The aim is to identify the biaxial strain in the (001) plane for which YSc5N6 (Pmmm) exhibits a mean nearest-neighbour distance of 2.2552 Å within 0.0020 Å. The calculations employ PET-MAD-S 1.6 as implemented in UPET 0.3.1. In the present work, only the settings -1.6, -0.8, 0, +0.8 and +1.6 % were accessible to calculation.

At 0 %, the first result is 2.2454 Å. The current value is too low. As stretching a crystal usually moves its atoms apart, the appropriate next setting is +1.6 %, for which the calculation returned 2.2629 Å. A straight line through the last two runs reaches the target at approximately +0.90 %. The nearest available setting, +0.8 %, gives 2.2540 Å. The value thus meets the target of 2.2552 Å within the stated tolerance, and the search ends here after three runs.

For reference, the complete sequence of runs is given in the following table.

| strain (%) | mean nearest-neighbour distance (Å) |
|---|---|
| 0 | 2.2454 |
| 1.6 | 2.2629 |
| 0.8 | 2.2540 |